Finding a target Young's modulus among crystals of space group P-6m2

Among 15 crystals of space group P-6m2, one with a Young's modulus of 65.8 GPa, within 10.0 GPa, is sought. Calculations use PET-OMAD-S in UPET, for one candidate at a time. The table below gives the volume per atom of every candidate. These values come from earlier calculations.

| candidate | volume per atom (Å³) |
|---|---|
| Al3Ni | 14.187 |
| HfAlWC | 14.391 |
| HfTaCu2 | 15.813 |
| Ta2V2CN3 | 9.732 |
| CaCu4Pt | 15.119 |
| LaScO3 | 18.632 |
| TiAlWC | 13.170 |
| KSr2AsI2 | 36.734 |
| Ti2P4Te | 23.806 |
| ZrHfNb2N4 | 10.964 |
| ZrAlWC | 14.659 |
| ZrTiSi2 | 17.483 |
| LuMg6Sc | 22.908 |
| Mg2AlGaAu4 | 17.700 |
| La2CdPtGe2 | 23.490 |

Earlier results for crystals of space group P-6m2 show that those with a larger volume per atom mostly have a lower Young's modulus. This guides the choice of candidate.

First comes ZrTiSi2. Its result is 167.3 GPa. Too high. The next candidate should have a larger volume per atom. LuMg6Sc, at 22.908 Å³, gives 60.9 GPa. This crystal meets the target of 65.8 GPa. No more candidates need testing.